On the biaxial strain in the (001) plane required for a given volume per atom of Al2CoNi (Pm)

For Al2CoNi (Pm), the biaxial strain in the (001) plane is sought at which the volume per atom comes to 12.094 Å³, within 0.030 Å³. Each run is a calculation with PET-OMat-S in UPET. The set of settings at which calculations were possible is limited to -1.6, -0.8, 0, +0.8 and +1.6 %.

The first calculation, at 0 %, gives 12.370 Å³. Given that the present result is too high, and given that stretching a crystal usually gives it more volume, the appropriate next setting is -1.6 %. It gives 12.082 Å³. Since this agrees with the target of 12.094 Å³ to within the tolerance, the search concludes after two runs. Interpolating between the calculated points, a value of exactly 12.094 Å³ would correspond to roughly -1.533 %.